# Tuning the lattice parameter a of Hf2Ti2C3N (R3m) by pressure

For Hf2Ti2C3N (R3m) I looked for the pressure that gives a lattice parameter a of 3.12 Å, accepting a deviation of up to 0.01 Å. The calculations were done with optB88-vdW in CP2K 2026.2. Runs are available only at 0, 3, 6 and 12 GPa.

The first run, at 0 GPa, gives 3.17 Å.

It is known that pressure usually shortens the lattice parameters. The value I have is too high, so I stepped to 6 GPa on the appropriate side and obtained 3.14 Å.

A linear estimate from the last two points puts the target near 10.0 GPa. I ran the closest setting, 12 GPa, and got 3.12 Å.

This is close enough to the target of 3.12 Å, and the search ends after three runs.

Below is a summary of each run mentioned so far, kept in the order they were made.

```
pressure (GPa)  a (Å)
0                3.17
6                3.14
12               3.12
```